Which of 15 crystals of space group I-4 has a band gap of 3.40 eV, within 0.20 eV? The band gap is calculated with HSEsol in VASP 6.6.1, one candidate at a time. Geometries come from a prior relaxation with PBE.

The mean atomic mass of each candidate is already known:

| candidate | mean atomic mass (u) |
|---|---|
| Cr2AgBiO8 | 45.7 |
| AgMo2BiO8 | 53.1 |
| SnO2 | 50.2 |
| K2CdSiSe4 | 66.8 |
| In2CdSe4 | 94.0 |
| GeSnSe4 | 84.5 |
| SrHfTiPbO6 | 61.7 |
| ZnCu2SiSe4 | 67.1 |
| ZnAl2Se4 | 62.2 |
| AlGaAg2S4 | 55.1 |
| Ti5SiN8 | 27.1 |
| SiCO4 | 17.3 |
| SnSiO4 | 35.1 |
| AlPO4 | 20.3 |
| VBi2SbO8 | 59.9 |

For crystals of space group I-4, earlier results link a higher mean atomic mass to a smaller band gap in most cases. The choice follows this rule.

First candidate: AlPO4. Its band gap comes out as 7.45 eV.

The value lies above the target, so ZnAl2Se4 is chosen for its higher mean atomic mass, 62.2 u. It yields 3.05 eV.

Following a linear estimate, the target should lie at a mean atomic mass of about 58.9 u. No remaining crystal is closer to this than VBi2SbO8, at 59.9 u. Its result is 3.50 eV.

That is close enough to the target, and this crystal is the one looked for.